Let's find, for NaHF2 (R-3m), the pressure at which the density is 2.28 g/cm³, allowing 0.02 g/cm³ either way. The calculations are done with PBEsol in VASP 6.6.1. Our options for the calculation are 0, 2, 4 and 6 GPa. Any answer has to be one of these.

We start at 0 GPa and get 2.16 g/cm³. We are too low at this point. The physics helps here: pressure raises the density. So we move to 4 GPa, and that gives 2.39 g/cm³. A linear estimate from the last two runs points to about 2.1 GPa. Taking the nearest available setting, 2 GPa, we get 2.28 g/cm³. Close enough to 2.28 g/cm³, and the search ends after three runs.